Problem: determine the biaxial strain in its plane that gives Bi2Te3 (single layer) an electron affinity of 4.52 eV ± 0.02 eV. Method: PBE+D3(BJ), as run in CP2K. Calculations are available only at the following settings: -1, 0, +1 and +2 %.

The search starts at 0 %. The result there is 4.35 eV. The result falls short of the target, but from one run alone the direction of change is unknown. A second run at +1 % gives 4.51 eV. This agrees with the target of 4.52 eV to within the tolerance, which ends the search after two runs.